We ask which of 11 crystals of space group P-43m has a longitudinal speed of sound of 5.283 km/s, within 0.100 km/s. The longitudinal speed of sound is calculated with PBEsol in the unnamed plane-wave code, one candidate at a time. The mean nearest-neighbour distance of every candidate is already known from earlier calculations and is collected below.

| candidate | mean nearest-neighbour distance (Å) |
|---|---|
| La4Pt4BiSb3 | 2.92 |
| Hg4TeS3 | 2.59 |
| YSc3Pt4Bi4 | 2.80 |
| FeCu3Se4 | 2.36 |
| Mg3ZnSe4 | 2.50 |
| In4PN3 | 2.23 |
| Si5Ge3 | 2.37 |
| TaCu3Te4 | 2.58 |
| Ti4Co4Sb3As | 2.47 |
| V4Fe4BiSb3 | 2.48 |
| Sc3AlN4 | 2.00 |

For crystals of space group P-43m, earlier results indicate that the longitudinal speed of sound is mostly lower where the mean nearest-neighbour distance is larger. This relation helps in choosing which candidate to try.

1. For Ti4Co4Sb3As, the first candidate, the calculated longitudinal speed of sound is 6.027 km/s.
2. This is too high, so a crystal with a larger mean nearest-neighbour distance is chosen next: TaCu3Te4, with a mean nearest-neighbour distance of 2.58 Å. It gives 3.065 km/s.
3. Fitting a straight line to the last two results places the target at a mean nearest-neighbour distance of about 2.50 Å. Among those left, Mg3ZnSe4 with 2.50 Å comes closest, and the calculation returns 4.452 km/s.
4. A linear estimate from the last two results suggests a mean nearest-neighbour distance near 2.45 Å. The closest remaining candidate is V4Fe4BiSb3, with 2.48 Å, which yields 5.308 km/s.

The search thus ends with this crystal, which matches the target of 5.283 km/s within the tolerance. In total it took four runs.